# Tuning the band gap of GaSb (zinc blende) through the share of Ga replaced by Al

The question was which share of Ga replaced by Al brings the band gap of GaSb (zinc blende) to 0.438 eV, give or take 0.010 eV. I answered it with LDA runs in ABINIT 10.8.3. Keep in mind that the settings are limited to 25, 50, 75 and 100 %.

The first run, at 100 %, gave 1.123 eV. The first run used a setting at one end of the range, and its value was too high. So only settings on one side are left. Next I tried 75 %. It gives 0.437 eV. This lies within the tolerance of the target. The search took two runs.